Which strain along [0001] under uniaxial stress gives InN (wurtzite) the wanted elastic constant C13

Here is how I found the strain along [0001] under uniaxial stress at which InN (wurtzite) has an elastic constant C13 of 83.6 GPa, to within 0.4 GPa. All runs were done with PBEsol in Quantum ESPRESSO 7.5. The settings open to us are -1, -0.5, 0, +0.5 and +1 %, and no other values can be run.

I started at 0 % and got 89.1 GPa.

It was too high, and without a second point I had no idea which way to go, so I ran −0.5 % as well, giving 90.0 GPa.

Since the last step made things worse, I went to +0.5 % on the other side instead, where the result was 86.7 GPa.

From a linear estimate based on the last two runs, the target should lie near +1.44 %, so I went to the nearest available setting, +1 %, and got 83.9 GPa.

Since this lies within the tolerance, the search was complete after four runs.